### ZrMoN2 (C2/m): the biaxial strain in the (001) plane at which a target density is reached

It is to be determined at which biaxial strain in the (001) plane a density of 8.21 g/cm³ ± 0.02 g/cm³ is obtained for ZrMoN2 (C2/m). PBEsol calculations are run in VASP for this. Only the settings -1.6, -0.8, 0, +0.8 and +1.6 % can be used for the runs.

A starting run at 0 % yields 8.12 g/cm³. It is known that stretching a crystal usually lowers its density. With the current value too low, the search was therefore moved to −0.8 %, which gave 8.21 g/cm³. The target of 8.21 g/cm³ is reached within the tolerance. No further settings were tried.